## Tuning the volume per atom of Ti2Cr2CuAgS8 (Imm2) by strain along [100] under uniaxial stress

I ask at which strain along [100] under uniaxial stress the volume per atom of Ti2Cr2CuAgS8 (Imm2) reaches 17.734 Å³, within 0.009 Å³, and answer it with PBEsol calculations in VASP. For this question I am restricted to runs at 0, +1, +2 and +3 %.

A first calculation at +1 % yields 17.623 Å³. The value so far is too low. Since stretching a crystal usually gives it more volume, I move to +3 %, which gives 17.733 Å³. This is within the tolerance, so I stop here.